# ZnGa2CdCu2S6 (P1): setting the volume per atom by varying the biaxial strain in the (001) plane

A volume per atom of 19.1 Å³, within 0.1 Å³, is targeted for ZnGa2CdCu2S6 (P1) by varying the biaxial strain in the (001) plane. All runs were made in the unnamed code with r2SCAN+D3(BJ). The available settings are limited to -2.4, -1.2, 0, +1.2 and +2.4 %.

A first calculation was made at 0 %, giving 19.5 Å³.

The value so far is too high. Since stretching a crystal usually gives it more volume, the next run uses -2.4 %, which gives 18.9 Å³.

A linear estimate from the last two runs puts the target at about -1.6 %. The closest setting available, -1.2 %, was used and gives 19.2 Å³.

That lies within the tolerance, and no further runs were needed.